# Dependence of the film height of GaIn3Te4 (single layer) on biaxial strain in its plane

The biaxial strain in its plane required for the film height of GaIn3Te4 (single layer) to reach 5.331 Å, within a tolerance of 0.010 Å, is located by a series of PET-OMat-S runs in UPET 0.3.1. The search was confined to the discrete settings 0, +1.5, +3 and +4.5 %.

The first run, at 0 %, gives 5.535 Å. The value from the first run at an extreme setting was found to be too high, which left settings on one side only. +3 % was taken next and gave 5.400 Å. A straight line through the last two runs reaches the target at about +4.5 %. The nearest available setting, +4.5 %, gives 5.334 Å. The target of 5.331 Å is thus met within the tolerance, and no further runs were required.